### Mo3Se5S (single layer): adjusting the biaxial strain in its plane to reach a given band gap

The task is to find the biaxial strain in its plane at which Mo3Se5S (single layer) has a band gap of 1.43 eV, to within 0.02 eV, using calculations with PBE in GPAW. For this task, the runs have been set up at -0.75, 0, +0.75 and +1.5 % and at no other settings.

As a starting point we take 0 %, and the result is 1.48 eV.
That is above the target, but one point is not enough to know in which direction to move. A second run at +1.5 % gives 1.34 eV.
A straight line through the last two runs reaches the target at about +0.54 %. The nearest available setting is +0.75 %, and it gives 1.40 eV.
At this point the search stops without success: the settings 0 % and +0.75 % are adjacent, their results bracket the target of 1.43 eV, and both lie outside the tolerance. The nearest result belongs to +0.75 % and is 1.40 eV. A straight line through the two points crosses the target near +0.47 %.